Log: screening crystals that contain carbon by band gap

Target: a band gap of 1.491 eV, within 0.200 eV, among 9 crystals that contain carbon. Calculations are HSE03 in the unnamed plane-wave code, one candidate per run. All geometries come from an earlier relaxation with PBEsol.

Candidates with their mean atomic mass, known in advance:

```
candidate        mean atomic mass (u)
CO2 (P6_222)                       15
TiSiC2 (P6_3mc)                    25
MnNiC2O6 (R-3)                     23
MgMnC2O6 (R-3)                     20
BPC2 (Pmm2)                        16
AlCuC2O6 (R-3)                     21
TiNbCN (P3m1)                      42
B3PC6N2 (P1)                       14
HfCrCN (P3m1)                      64
```

Earlier results for crystals that contain carbon show that those with a higher mean atomic mass mostly have a smaller band gap. I use this to choose the next candidate.

1. Starting with B3PC6N2, I get a band gap of 2.557 eV.
2. Above target. Next candidate: MgMnC2O6, mean atomic mass 20 u, which is higher. It gives 5.084 eV.
3. With MgMnC2O6 the result got further from the target, so the mean atomic mass alone does not decide it. To bring the value down I chose TiSiC2, whose mean atomic mass of 25 u is higher. Its result is 1.511 eV.

Close enough to 1.491 eV. This is the one.